We are looking for a crystal among 10 crystals that contain tantalum whose density of states near the Fermi level is 1.441 states/eV per atom to within 0.050 states/eV per atom. The density of states near the Fermi level is calculated for one candidate after another, using PBE in FLEUR.

To guide the search, we can use the mean atomic mass of each candidate, which is already known and given in the table.

\begin{tabular}{lr}
\hline
candidate & mean atomic mass (u) \\
\hline
TaInSe2 (P-6m2) & 113 \\
Ca2TaFeO6 (P4/mmm) & 41 \\
Ta3V (Cmmm) & 148 \\
HfTa3P2C2 (P3m1) & 101 \\
Ta4N5 (I4/m) & 88 \\
Ta2CrWN2 (P4mm) & 104 \\
Li2TaTe2 (P-4m2) & 90 \\
TaCrN2 (P4/mmm) & 65 \\
Ti2TaC3 (Immm) & 52 \\
TaCo2 (cubic Laves) & 100 \\
\hline
\end{tabular}

To choose among the candidates, we relied on a trend seen in earlier results for crystals that contain tantalum: a higher mean atomic mass mostly goes with a higher density of states near the Fermi level.

Our first choice is TaCrN2, with a calculated density of states near the Fermi level of 0.459 states/eV per atom. The result is below the target. Following the rule of thumb, we turn to a higher mean atomic mass and try TaInSe2 (113 u), which gives 0.435 states/eV per atom. Against the rule of thumb, TaInSe2 takes us further from the target. The mean atomic mass is clearly not the whole story, but the search goes on. Since we are below the target, we look for a higher mean atomic mass. For Ta3V it is 148 u, and the result is 1.476 states/eV per atom. With this result the crystal meets the requirement, and the search stops.